Runs with PBEsol in VASP are to find the thickness of a film with (11-20) faces at which the surface energy of ZrSiC2 (R3m) is 1.328 J/m², within 0.020 J/m². Only 4.9, 6.6, 8.2 and 9.9 Å are available as settings.

Start at 8.2 Å, giving 1.449 J/m². The value is above target. One run does not show which way to go, so 4.9 Å is tried next, giving 1.755 J/m². Wrong direction. Next 9.9 Å, on the other side: 1.327 J/m². The target of 1.328 J/m² is met within tolerance, so the search stops here.

Each run made so far appears below, in the order it was made.

| thickness (Å) | surface energy (J/m²) |
|---|---|
| 8.2 | 1.449 |
| 4.9 | 1.755 |
| 9.9 | 1.327 |